We have 12 crystals of space group P3m1. We want one whose mean nearest-neighbour distance is 1.91 Å, give or take 0.02 Å. The mean nearest-neighbour distance comes from PBEsol calculations in the unnamed code, one crystal after another. Known in advance: the mean atomic mass of each candidate. Here it is:

```
candidate      mean atomic mass (u)
HfSi3C4                          39
ZrSi2SnO8                        33
V3W4N7                           70
NbW2CN2                          83
Zn3Hg3Te4Se2                    122
ZnCd5Se3S3                       80
ScAlGa2N4                        33
LaAgTeO                          98
Y3ScAl4In4N12                    44
Zr2TaC2N                         67
Cd2HgS3                          87
Al2Ga4As3P3                      54
```

We use a trend from earlier results. In crystals of space group P3m1, the mean nearest-neighbour distance is mostly larger when the mean atomic mass is higher.

We start with Zn3Hg3Te4Se2. The result is 2.62 Å. Above the target. Next candidate: Al2Ga4As3P3, with a lower mean atomic mass of 54 u. Result: 2.39 Å. This is too high. So the next crystal should have a lower mean atomic mass. We take ZrSi2SnO8, with mean atomic mass 33 u. It gives 1.74 Å. From a straight line through the two most recent points, a mean atomic mass of about 38 u is expected to meet the target. Among those left, HfSi3C4 (39 u) is nearest, and its result is 1.92 Å. This meets the target. HfSi3C4 gives 1.92 Å. The search took four runs.